This workflow searches for the share of Ge replaced by Sn that brings the Debye temperature of Mg2Ge (antifluorite) to 357.86 K (tolerance 6.00 K). Each run is a PBEsol calculation in VASP 6.6.1. The workflow supports runs at the following settings only: 0, 25, 50, 75 and 100 %.

Starting at 100 % gives a value of 316.82 K. With the first run at the limit of the range giving too low a value, the remaining settings all lie on one side of it. Of these, 75 % is taken next. The result is 326.53 K.

Since the value has moved towards the target but not reached it, 50 % is tried next, with a result of 359.74 K. That is within the tolerance of the target value, and no further runs are needed.